### Search over biaxial strain in the (001) plane for a target maximum zone-centre phonon frequency without LO shift of Zn2Cd3Hg3Se8 (Cmm2)

I searched for the biaxial strain in the (001) plane that gave Zn2Cd3Hg3Se8 (Cmm2) a maximum zone-centre phonon frequency without LO shift of 203.64 cm⁻¹ within 0.50 cm⁻¹, calculating each setting with PBEsol in the unnamed code. The set of settings open to calculation was 0, +0.8, +1.6 and +2.4 %, and nothing else.

My first run was at 0 %. It gave 210.82 cm⁻¹. The result from the first run, made at an end setting, was too high. Because no setting existed past that end, the search could only continue in one direction, and +0.8 % gave 207.36 cm⁻¹.

A straight line through the last two runs reached the target at about +1.66 %. The nearest available setting was +1.6 %, which gave 203.73 cm⁻¹. With that run inside the tolerance, the search was complete after three runs.